### Finding the strain along [100] under uniaxial stress at which WMoO6 (P4/n) reaches a target band gap

At which strain along [100] under uniaxial stress the band gap of WMoO6 (P4/n) comes to 0.55 eV, within 0.01 eV, is settled here by calculations with PBEsol in VASP. Only the settings -2, -1, 0, +1 and +2 % were available for the runs.

Starting at 0 %, the calculation gives 0.75 eV.
One run does not reveal in which direction a lower value lies, so a second run is made at +1 %. The result is 0.69 eV.
Moving on in the same direction, the next run is at +2 % and gives 0.55 eV.
Since this result is close enough to the target of 0.55 eV, the search ends.